Ni3PtSi4 (Pm): pressure required for a specified density

This search looks for the pressure that brings the density of Ni3PtSi4 (Pm) to 7.955 g/cm³, to within 0.020 g/cm³, using PET-OMat-S calculations in UPET 0.3.1. The workflow accepts 0, 2.5, 5 and 7.5 GPa as settings and no others.

Starting at 0 GPa, the run returns 7.739 g/cm³. It is known that pressure raises the density. As the value so far is too low, 5 GPa is the appropriate next setting. It yields 7.958 g/cm³. The target of 7.955 g/cm³ is met within the tolerance after two runs. An interpolation between the runs puts the exact target of 7.955 g/cm³ near 4.93 GPa.